The question is which of 11 crystals that contain lanthanum has a volume per atom within 0.400 Å³ of 21.743 Å³. PBE calculations in the unnamed code are done for one candidate at a time. The following table gives the known mean atomic mass of every candidate.

| candidate | structure | mean atomic mass (u) |
|---|---|---|
| NaLaZr2O6 | Cm | 44.0 |
| La2BeSb2Se | P-6m2 | 101.6 |
| LaMnCuIr2As12 | P-1 | 90.6 |
| LaLuAl2O6 | I-42m | 46.4 |
| LaGd3O6 | P3m1 | 70.7 |
| LaScO3 | I4/mcm | 46.4 |
| La2ScAlO6 | P-6m2 | 44.6 |
| La2MgInAg4 | P4/mmm | 106.1 |
| LaAgSO | I-4m2 | 73.7 |
| La4NiS6O | P6_3mc | 68.6 |
| LaNiC2 | Amm2 | 55.4 |

The choice was guided by earlier results for crystals that contain lanthanum, in which a higher mean atomic mass mostly comes with a larger volume per atom. La2ScAlO6 is calculated first. Its volume per atom is 14.542 Å³. Since the value is too low, the next candidate should have a higher mean atomic mass. La4NiS6O (68.6 u) is chosen and gives 21.951 Å³. Since the result agrees with 21.743 Å³, this crystal is the one that was looked for.